Calculations with PBEsol in Quantum ESPRESSO 7.5 were used to determine the pressure at which the volume per atom of WSnO5 (I4mm) reaches 18.70 Å³, within 0.05 Å³. No settings other than 0, 1.5, 3 and 6 GPa were considered in the calculations.

The search is started at 1.5 GPa, where 18.44 Å³ is obtained.

The next run used 0 GPa, which gave 18.68 Å³. This setting was chosen on the side indicated by physics, since pressure lowers the volume per atom and the preceding value was too low.

This value lies within the tolerance, so the search was concluded after two runs.